The aim is to find the pressure at which LiI (rock salt) has a change in volume per atom of -12.94 %, to within 0.40 %. Calculations use r2SCAN+SOC in VASP. Runs are possible only at 1, 2, 3 and 4 GPa, so the answer is limited to these settings.

Starting from 3 GPa, the calculation returns -10.56 %. Too high, but a single run does not tell us the direction. At 1 GPa the result is -4.24 %. A straight line through the last two runs reaches the target at about 3.8 GPa. The nearest available setting is 4 GPa, which gives -13.05 %. That meets the target of -12.94 % within the tolerance. The search ends after three runs.